**A set minimum direct gap sought among crystals of two elements**

Calculations with B3LYP in VASP were run on 10 crystals of two elements, one at a time, to find one whose minimum direct gap reached 2.1 eV within 0.2 eV. Structures used here came from an earlier relaxation with PBEsol.

The mean atomic mass of each candidate was already known:

| candidate | mean atomic mass (u) |
|---|---|
| PbF2 (P2_12_12_1) | 81.73 |
| InSb (zinc blende) | 118.29 |
| MgO (rock salt) | 20.15 |
| Sb2Se5 (P2_1/c) | 91.20 |
| Si7Ge (R3m) | 33.65 |
| SnC (wurtzite) | 65.36 |
| AlP (zinc blende) | 28.98 |
| BP (wurtzite) | 20.89 |
| Ga2O3 (R-3c) | 37.49 |
| BN (zinc blende) | 12.41 |

Guide for the choice: in earlier results for crystals of two elements, those with a higher mean atomic mass mostly had a smaller minimum direct gap.

1. First candidate: BP. Its minimum direct gap came out as 4.3 eV.
2. The last result was above the target. Next was Ga2O3, chosen for its higher mean atomic mass of 37.49 u, and it gave 5.1 eV.
3. The result for Ga2O3 moved away from the target, against the rule of thumb, so the mean atomic mass was not all that counted. The search went on. Result too high. Moved to a higher mean atomic mass with PbF2 (81.73 u): 6.0 eV.
4. The run on PbF2 did not follow the rule of thumb and took the result away from the target. Other factors besides the mean atomic mass were at work. The search went on. To bring the value down toward the target, a higher mean atomic mass was tried: InSb, at 118.29 u, which gave 0.7 eV.
5. Too low, so a crystal with a lower mean atomic mass was taken next: Sb2Se5 (mean atomic mass 91.20 u). It gave 2.1 eV.

The value fell within the tolerance, so the search ended with this crystal.